This section determines the strain along [001] under uniaxial stress for which BaSrTi2O6 (P4/mmm) has a density of 5.532 g/cm³, with a tolerance of 0.008 g/cm³. The calculations were done with UPET 0.3.1 at the PET-OMat-S level. Runs are limited to -3, -1.5, 0, +1.5 and +3 %.

The search starts at 0 %, with a result of 5.454 g/cm³.

So far the value is too low. It is known that stretching a crystal usually lowers its density. The next setting is therefore -3 %, which gives 5.532 g/cm³.

This is within the tolerance, and the search ends.